The aim is to find the biaxial strain in the (0001) plane at which HfSnSe4 (P-3m1) has a volume per atom of 25.69 Å³, within 0.08 Å³. The volume per atom is calculated with MACE-MPA-0+D3(BJ) in MACE 0.3.16. Calculations are available only at -1.6, -0.8, 0, +0.8 and +1.6 %.

The search begins at +1.6 %, with a result of 26.03 Å³. The value so far is too high. Since stretching a crystal usually gives it more volume, the next setting is 0 %, which gives 25.28 Å³. A straight line through the last two runs reaches the target at about +0.87 %. The nearest available setting is +0.8 %, which gives 25.66 Å³. With this result inside the tolerance, the search is complete after three runs.

The table below lists all runs described above, in the order in which they were performed.

```
strain (%),volume per atom (Å³)
1.6,26.03
0,25.28
0.8,25.66
```